At which biaxial strain in the (0001) plane does the band gap of BaZrB2O6 (R-3) come to 5.878 eV, within 0.040 eV? Calculations with HSEsol, run in VASP, are used to find out. The geometries come from an earlier relaxation with PBEsol. The settings open to calculation are limited to -2, -1, 0, +1 and +2 %.

The search begins at 0 %, which gives 6.111 eV.

This is too high, and a single run does not show which way to move, so a second run is made at +1 %. It gives 5.902 eV.

This lies within the tolerance, so the search ends here.